One at a time, 9 films that contain cadmium are calculated with PBEsol in VASP until one reaches a work function of 4.85 eV, within 0.05 eV.

The table lists the mean nearest-neighbour distance for each candidate, taken from earlier calculations.

| candidate | crystal structure | film | mean nearest-neighbour distance (Å) |
|---|---|---|---|
| La2CdPd4Pb(10-10) | P-3m1 | 12.1 Å | 2.79 |
| ScCd3(0001) | – | 10 Å, Cd at the surface | 3.00 |
| Sr5Al3Ga5Cd2(11-20) | – | 11 Å, Cd at the surface | 2.82 |
| CdO(110) | rock salt | 5.0 Å | 2.30 |
| CdSnBiSb(11-20) | R3m | 7.0 Å | 2.82 |
| CrCdSe2(11-20) | R3m | 8.3 Å | 2.49 |
| Cd5Ag3Au2(11-20) | – | 8 Å, Au at the surface | 2.81 |
| CdSnSb2(11-20) | P3m1 | 6.9 Å | 2.79 |
| Cd3Ni2O5(110) | – | 9 Å, Ni at the surface | 1.99 |

Within films that contain cadmium, earlier results indicate that the work function is mostly smaller where the mean nearest-neighbour distance is larger. This guides which candidate comes next.

1. The search starts with Sr5Al3Ga5Cd2(11-20), which gives 3.73 eV.
2. This is too low, so the next candidate has a smaller mean nearest-neighbour distance: CdO(110), at 2.30 Å. It gives 4.91 eV.
3. Too high, so the search moves to a larger mean nearest-neighbour distance and takes CrCdSe2(11-20) (2.49 Å), which yields 4.84 eV.

This is the crystal the search was looking for.